**Adjusting the share of Te replaced by Se to set the formation energy of Bi2Sb2Te5S (C2/m)**

The aim here is to find the share of Te replaced by Se at which Bi2Sb2Te5S (C2/m) has a formation energy of −0.2122 eV/atom, to within 0.0060 eV/atom, using PBE+D3(BJ) in Quantum ESPRESSO. The calculations are limited to a fixed set of settings, namely 0, 20, 60, 80 and 100 %.

The search begins at 80 %, with a result of −0.3150 eV/atom. The value is below the target. One run alone cannot tell us the direction, so we try 60 % next and obtain −0.2979 eV/atom.

We are heading in the right direction but are not there yet. A run at 0 %, further along, gives −0.2010 eV/atom. With the target bracketed by 0 % and 60 %, a run at 20 % is the natural next step, and it gives −0.2306 eV/atom. Settings 0 % and 20 % are neighbours, and the target of −0.2122 eV/atom lies between their results. Both are outside the tolerance, so the search ends here without success. Of the two, 0 % is closer, at −0.2010 eV/atom. Joining the two results with a straight line suggests the target would be reached at about 8 %.